The search covers 9 crystals of space group C2/m. Target: a formation energy of -0.57 eV/atom, tolerance 0.06 eV/atom. Each candidate is calculated separately with r2SCAN+D3(BJ) in the unnamed code.

For each candidate, mean nearest-neighbour distance is already available from earlier calculations:

| candidate | mean nearest-neighbour distance (Å) |
|---|---|
| KSn2BiO6 | 2.08 |
| Hg3Bi2S2Cl8 | 2.59 |
| MgP2O6 | 1.58 |
| MgAs2O6 | 1.72 |
| Sb4Te3S3 | 2.75 |
| MgBi2O6 | 2.01 |
| MgSb2O6 | 1.93 |
| PtSn2Se2S4 | 2.48 |
| Sc2Se3 | 2.63 |

Guide for crystals of space group C2/m: a larger mean nearest-neighbour distance mostly means a higher formation energy, according to earlier results. First run: Sb4Te3S3, giving -0.18 eV/atom. The result is above the target, so the next candidate has a smaller mean nearest-neighbour distance: PtSn2Se2S4, at 2.48 Å. It gives -0.55 eV/atom. The target of -0.57 eV/atom is met by this crystal, and the search stops here.